Calculations with PBEsol in GPAW are used to determine the pressure at which the minimum optical phonon frequency of Lu2TlAg (Heusler) equals 71.6 cm⁻¹, within 0.6 cm⁻¹. Runs can be performed at 0, 1.5, 3, 4.5 and 6 GPa, and at no other setting.

Run 1 is made at 4.5 GPa and gives 75.6 cm⁻¹. This is above the target, and a single run does not show which way to go, so a second run is made at 6 GPa. It gives 78.3 cm⁻¹. Moving in the opposite direction, the next run at 1.5 GPa gives 69.8 cm⁻¹, as the previous step led away from the target. The linear estimate from the last two runs is about 2.5 GPa. The run is made at 3 GPa, the nearest available setting, and gives 72.8 cm⁻¹. The search ends without a match. The settings 1.5 GPa and 3 GPa are adjacent, and their results bracket the target of 71.6 cm⁻¹, yet both fall outside the tolerance. The closest result, 72.8 cm⁻¹, belongs to 3 GPa. A straight line between the two results meets the target at approximately 2.4 GPa.